At which biaxial strain in the (0001) plane does the minimum optical phonon frequency of Ta2NbN3 (R32) reach 211.63 cm⁻¹, within 2.00 cm⁻¹? This is determined here through PBEsol calculations in VASP 6.6.1. The runs were restricted to 0, +1.2, +2.4 and +3.6 %, and no other settings can be evaluated.

The first run, at 0 %, gives 220.77 cm⁻¹. An extreme setting was used for the first run, and the resulting value exceeded the target. The remaining settings all lie on one side of it. Of these, +1.2 % came next and gave 210.56 cm⁻¹. The target is thereby reached within the tolerance, which ends the search after a total of two runs. An interpolation between the runs places the exact value of 211.63 cm⁻¹ at approximately +1.07 %.